A search over crystals that contain sodium for a chosen band gap

The task is to find, among 11 crystals that contain sodium, a crystal whose band gap is 5.24 eV to within 0.20 eV. Each candidate is calculated in turn with WC, using FLEUR MaX-R8.1. The crystal structures used here had been relaxed beforehand with r2SCAN. We can use the mean atomic mass, which is already known for all candidates, and which the table below lists.

```
candidate	structure	mean atomic mass (u)
NaSr2SiCl	P4mm	52.4
NaCaF3	cubic perovskite	24.0
NaRhO2	R-3m	39.5
NaBi2	cubic Laves	147.0
NaCl	rock salt	29.2
NaLiY2S4	C2/m	42.0
NaBiTe2	I4_1/amd	121.8
NaLiBi2Te4	I-4m2	119.8
NaCuO2	Cmc2_1	29.6
NaGeI3	cubic perovskite	95.3
BaNaTa2O6	P4/mmm	61.8
```

The choice of candidates is guided by earlier results for crystals that contain sodium, in which a higher mean atomic mass mostly comes with a smaller band gap.

The calculation for BaNaTa2O6, our first candidate, yields 0.00 eV. Because the value is below the target, we look for a lower mean atomic mass and take NaCaF3 (24.0 u). Its result is 5.20 eV. The search among the crystals is complete, since this one meets the target of 5.24 eV.